**The volume per atom of Ti2SeS (Imm2) as a function of the biaxial strain in the (100) plane**

This section asks which biaxial strain in the (100) plane gives Ti2SeS (Imm2) a volume per atom of 16.84 Å³, within 0.02 Å³. Each run is a GFN1-xTB calculation in tblite 0.8.0. Runs can be carried out at -1.5, -0.75, 0, +0.75 and +1.5 % but not in between or beyond these settings.

At 0 %, the starting point, the result is 16.77 Å³.

So far the value is too low. Since stretching a crystal usually gives it more volume, the next run moves to the side that this points to, with +1.5 %, and gives 17.02 Å³.

A linear estimate from the last two results puts the target near +0.42 %. We therefore run at +0.75 %, the closest available setting, and obtain 16.89 Å³.

No available setting works here. The neighbouring settings 0 % and +0.75 % bracket the target of 16.84 Å³, yet both miss it by more than the tolerance. The closest result comes from +0.75 %, at 16.89 Å³. Drawing a straight line between the two results puts the target at roughly +0.44 %.